Question: which biaxial strain in the (0001) plane gives Mg2GeSnO6 (R3) a mean nearest-neighbour distance of 1.973 Å, to within 0.001 Å? Runs with VASP 6.6.1 at the PBE level settle it. The possible settings are -0.5, 0, +0.5 and +1 %, and no others.

First result: 1.978 Å, at 0 %. The value so far is too high. Since stretching a crystal usually moves its atoms apart, the next setting is -0.5 %, which gives 1.973 Å. The result is within tolerance, which ends the search after two runs.